### The minimum direct gap of crystals of space group R3m and the search for a target value

This section describes a search among 14 crystals of space group R3m for a minimum direct gap of 1.502 eV, allowing 0.100 eV. Candidates are calculated one at a time with PBE+D3 in CP2K. Earlier calculations provide the mean nearest-neighbour distance of every candidate. These values are collected in the following table.

| candidate | mean nearest-neighbour distance (Å) |
|---|---|
| AlBAs2 | 2.193 |
| AlBN2 | 1.647 |
| Al2SeS | 2.390 |
| InAlN2 | 1.982 |
| MgZnO2 | 1.993 |
| Sb2Te2S | 2.935 |
| Al2AsP | 2.399 |
| AlBSbAs | 2.246 |
| HgPbTe2 | 2.911 |
| BiSb3S6 | 2.748 |
| LiBrO3 | 1.772 |
| AlBP2 | 2.080 |
| In2SeS | 2.610 |
| AlGa6As4P3 | 2.415 |

Among crystals of space group R3m, a larger mean nearest-neighbour distance mostly goes with a smaller minimum direct gap, as earlier results show. This tells us which candidates to try first.

The first candidate is Sb2Te2S. Its minimum direct gap is 0.414 eV.

This is too low, so the next candidate should have a smaller mean nearest-neighbour distance. We take In2SeS, with a mean nearest-neighbour distance of 2.610 Å, and obtain 0.449 eV.

The result lies below the target, and we therefore turn to a crystal with a smaller mean nearest-neighbour distance: AlBSbAs, whose mean nearest-neighbour distance is 2.246 Å. It gives 1.243 eV.

From a straight line through the two latest results, the target should be near a mean nearest-neighbour distance of 2.127 Å. The nearest candidate left is AlBP2, at 2.080 Å, with a result of 1.556 eV.

With this value inside the tolerance, the search is complete after four runs, and this crystal is the one sought.